Suppose we need an electron affinity of 3.584 eV, within 0.090 eV, and have 16 films that contain aluminium to choose from. Using HSE06@PBE in GPAW, we calculate the electron affinity of one candidate after another. The crystal structures were relaxed beforehand with another method, PBEsol. We start from the band gap values of the candidates, which come from earlier calculations:

| candidate | crystal structure | film | band gap (eV) |
|---|---|---|---|
| AlGaSbP(11-20) | – | 8 Å, Sb at the surface | 0.66 |
| Al2O3(0001) | P3_121 | 11.0 Å | 5.30 |
| GaAlAs2(110) | Pmn2_1 | 7.2 Å | 1.06 |
| AlGaInAs3(010) | Imm2 | 8.2 Å | 1.62 |
| AlInAs2(11-20) | R3m | 6.2 Å | 0.93 |
| InAlN2(110) | P4/mmm | 8.8 Å | 1.49 |
| Al3Ga2Sb5(100) | C2 | 19.4 Å | 0.92 |
| KAlTe2(101) | I4/mcm | 8.0 Å | 2.75 |
| Y2AlGaN4(010) | Cm | 3.5 Å | 2.69 |
| AlGa2SbAs2(100) | Pmn2_1 | 4.1 Å | 2.18 |
| Al2GaInN4(010) | Cm | 4.8 Å | 2.18 |
| AlN(11-20) | P6_3/mmc | 13.2 Å | 3.21 |
| AlBN2(010) | Pmc2_1 | 5.0 Å | 3.14 |
| Al3AsP2(11-20) | P3m1 | 9.8 Å | 1.57 |
| Al3InN4(010) | Cm | 8.0 Å | 2.82 |
| AlGaIn3P5(010) | Cm | 8.1 Å | 1.95 |

In earlier results for films that contain aluminium, the electron affinity mostly falls as the band gap rises, so a larger band gap points to a smaller electron affinity. This guides our choice.

We start with AlGaSbP(11-20). Its electron affinity comes out as 3.839 eV. That is too high, so the next crystal should have a larger band gap: GaAlAs2(110), with 1.06 eV. It gives 3.618 eV. So this is the crystal we wanted, found after two runs.